**Which of the crystals that contain carbon has the wanted elastic constant C33**

Here is how I searched 10 crystals that contain carbon for an elastic constant C33 of 518.44 GPa, within 20.00 GPa. The runs used CHGNet 0.3.0 in the chgnet package, one candidate at a time. These are the volumes per atom from earlier calculations, one per candidate.

\begin{tabular}{lr}
\hline
candidate & volume per atom (Å³) \\
\hline
CO2 (P4\_12\_12) & 7.8 \\
Lu2C (R-3m) & 21.2 \\
WC (WC type) & 10.6 \\
SrCoCO2 (P4/mmm) & 11.4 \\
Y2C (R-3m) & 23.7 \\
BaCoCO2 (P4/mmm) & 13.1 \\
CdCO3 (R-3c) & 12.1 \\
Si2C (P3m1) & 12.6 \\
CaCoCO2 (P4/mmm) & 10.6 \\
SrFeCO2 (P4/mmm) & 12.1 \\
\hline
\end{tabular}

Earlier results help here. For crystals that contain carbon, those with a larger volume per atom mostly show a lower elastic constant C33. So the volume per atom guides the search.

1. First up was SrCoCO2. The result was 473.00 GPa.
2. That is too low, so I picked a crystal with a smaller volume per atom: WC, at 10.6 Å³. It gave 517.64 GPa.

This one fits, so I stopped here.